The question is which strain along [100] under uniaxial stress gives Fe (I4/mmm) a density of states near the Fermi level of 1.24 states/eV per atom, to within 0.01 states/eV per atom, and it is answered by PBE calculations in VASP. Calculations are available only at -1.6, -0.8, 0, +0.8 and +1.6 %, so the answer has to be chosen from among these settings.

The first run, at 0 %, gives 1.28 states/eV per atom. Since the result is too high and a single point gives no direction, a second run at +1.6 % is needed. It yields 1.34 states/eV per atom. A linear estimate based on the last two runs gives about -1.07 %. The nearest possible setting, -0.8 %, yields 1.26 states/eV per atom. On a straight line through the last two points, the target lies at about -1.40 %. The closest setting we can use is -1.6 %, and there the result is 1.24 states/eV per atom. With this result inside the tolerance, the search is finished.

Taken together, the runs described so far are these, listed in the order in which they were performed:

| strain (%) | DOS within 0.4 eV of the Fermi level (states/eV per atom) |
|---|---|
| 0 | 1.28 |
| 1.6 | 1.34 |
| -0.8 | 1.26 |
| -1.6 | 1.24 |